# Selecting from crystals that contain barium by minimum direct gap

The question was which of 12 crystals that contain barium came to a minimum direct gap of 2.9 eV, within 0.2 eV. Candidates were calculated one after the other with PBEsol in Quantum ESPRESSO. Earlier calculations had given the mean nearest-neighbour distance for every candidate. These values are listed below.

```
candidate       structure  mean nearest-neighbour distance (Å)
BaGe2SnO7            Imma                               1.9773
BaSc2HfO6           I-42m                               2.1256
Ba3NbGa3Si2O14       P321                               1.8569
BaCu2Se2           I4/mmm                               2.6479
Ba2AuN                R3m                               2.8942
BaPbO3           P6_3/mmc                               2.3463
Ba2Sr2P2O          I4/mmm                               2.7826
BaTiF6               R-3m                               1.9840
BaCO3                 R3m                               1.5763
Ba2LaTaO6            C2/m                               2.1687
BaS2               I4/mmm                               2.4724
Ba2TaSbO6             R-3                               2.1637
```

For crystals that contain barium, earlier results showed mean nearest-neighbour distance and minimum direct gap moving in opposite directions: where the mean nearest-neighbour distance was larger, the minimum direct gap was mostly smaller. The candidates were chosen accordingly.

1. A first calculation on BaGe2SnO7 gave a minimum direct gap of 0.9 eV.
2. Too low, so a crystal with a smaller mean nearest-neighbour distance was taken next: BaCO3 (mean nearest-neighbour distance 1.5763 Å). It gave 4.7 eV.
3. A linear estimate gave a mean nearest-neighbour distance of about 1.7662 Å for the target. Among the remaining crystals, Ba3NbGa3Si2O14 (1.8569 Å) came nearest. It gave 3.7 eV.

Stopped the search after three runs. The results and the search rule placed the mean nearest-neighbour distance of the wanted crystal between 1.8569 Å and 1.9773 Å. No remaining candidate had a mean nearest-neighbour distance in that range. The closest was Ba3NbGa3Si2O14, with 3.7 eV.